At which strain along [001] under uniaxial stress does the band gap of GaInTl2Se4 (I-42m) reach 1.19 eV, within 0.01 eV? Calculations with r2SCAN in VASP answer this. Before these calculations, all structures had been relaxed with PBE. The choice is limited to 0, +1.5, +3 and +4.5 %, since runs are possible only there.

The search starts at 0 %, which gives 1.04 eV. Too low at the end of the range: the first run leaves only one side to search. Running +3 % next gives 1.15 eV.

A linear estimate from the last two runs puts the target near +4.1 %. The closest available setting is +4.5 %, which gives 1.21 eV. No setting meets the target of 1.19 eV. It lies between the results for +3 % and +4.5 %, and the closer of these is +4.5 % with 1.21 eV. Linear interpolation places the target near +4.0 %.